The aim is to determine the biaxial strain in the (001) plane at which the volume per atom of BaSr2Nb3O9 (P4/mmm) reaches 12.90 Å³ to within 0.02 Å³. The question is addressed through calculations with PBEsol in VASP. Runs were possible at -2.25, -1.5, -0.75 and 0 % only, and the discussion below is confined to these settings.

At 0 %, the initial calculation yields a value of 13.18 Å³.
At -1.5 %, the calculation gives 12.91 Å³. This setting was selected because the preceding value was too high and because stretching a crystal usually gives it more volume.
The deviation from the target is within the tolerance. The search is accordingly complete after two runs.